The question is at which biaxial strain in the (001) plane the minimum optical phonon frequency of Si7Ge (P-43m) reaches 114.5 cm⁻¹, within 1.0 cm⁻¹. I answer it with PBE calculations in the unnamed plane-wave code. The available runs cover -3.6, -2.4, -1.2 and 0 %, with nothing in between.

I start at 0 % and get 118.9 cm⁻¹.

The first run was made at an extreme of the available settings, and the value obtained was too high. Only the settings on one side therefore remain, and −1.2 % is taken next. It gives 115.1 cm⁻¹. That result is close enough to 114.5 cm⁻¹, and the search ends after two runs.